Which of 10 crystals that contain zirconium has a formation energy of -1.84 eV/atom, within 0.07 eV/atom? We calculate the formation energy for one candidate at a time with PBE in Quantum ESPRESSO 7.5.

The table below collects the volume per atom of the candidates from earlier calculations.

| candidate | structure | volume per atom (Å³) |
|---|---|---|
| ZrTiS4 | P2_1/m | 19.222 |
| ZrTi2Pb3O9 | P4mm | 14.412 |
| ZrSiN2O | Cc | 15.649 |
| Zr2Al3In3 | P-4m2 | 20.010 |
| ZrHf2MoN4 | P4mm | 11.483 |
| Sr2ZrFeO6 | Fm-3m | 12.479 |
| Sr2ZrHfO6 | P2_1/c | 14.037 |
| ZrTiGe2O8 | P-42m | 10.629 |
| ZrCrS2 | Pmm2 | 16.086 |
| Li2ZrO3 | C2/c | 10.375 |

Among crystals that contain zirconium, a larger volume per atom mostly goes with a higher formation energy, according to earlier results. The search uses this to choose among the candidates.

First, we calculate Zr2Al3In3 and obtain -0.25 eV/atom.

To bring the result down toward the target, we choose a smaller volume per atom: ZrTi2Pb3O9 with 14.412 Å³, giving -2.37 eV/atom.

A linear estimate from the last two results points to a volume per atom near 15.812 Å³. The closest remaining candidate is ZrSiN2O, at 15.649 Å³, and it yields -1.80 eV/atom.

The search therefore ends with this crystal as the one sought.